The goal is to find, among 12 crystals that contain niobium, one with a formation energy of −1.176 eV/atom to within 0.100 eV/atom. We compute the formation energy candidate by candidate, using PBEsol in VASP 6.6.1. Each candidate comes with a known mean atomic mass:

| candidate | structure | mean atomic mass (u) |
|---|---|---|
| NbPt3 | Cu3Au type | 169.54 |
| NbAsF | Cmmm | 62.28 |
| ZrNb3WC5 | R3m | 61.38 |
| Li2NbVO6 | Fm-3m | 25.37 |
| TiNbAl12W2 | I4/mmm | 52.01 |
| Nb3Pd | Cmmm | 96.28 |
| Li2TaNbO6 | Pmm2 | 38.37 |
| TaNb2VO8 | Cmm2 | 45.47 |
| Ta5NbMn2S12 | P321 | 74.61 |
| Nb6Si2CO3 | C2 | 56.13 |
| MgNb2 | P6_3/mmc | 70.04 |
| HfTa3NbC5 | Cm | 87.43 |

Earlier results for crystals that contain niobium show that those with a higher mean atomic mass mostly have a higher formation energy, so we use that to choose. Starting with Li2NbVO6, we get a formation energy of −2.350 eV/atom. This undershoots. The search turns to NbAsF, whose mean atomic mass is higher at 62.28 u. The result is −1.110 eV/atom. So this is the crystal we were looking for.